We seek the pressure at which ScTaPb2O6 (P4/mmm) has a lattice parameter a of 4.0695 Å, to within 0.0030 Å, and we use SevenNet-0 in SevenNet 0.13.0 to find it. We can run the calculation only at 0, 2, 4 and 8 GPa.

We begin at 0 GPa and obtain 4.0875 Å.

The value so far is too high. Since pressure usually shortens the lattice parameters, the next run moves to 4 GPa, which gives 4.0551 Å.

A linear estimate from the last two runs places the target near 2.2 GPa. We run at 2 GPa, the closest available setting, and obtain 4.0709 Å.

This lies within the tolerance, and the search ends after three runs.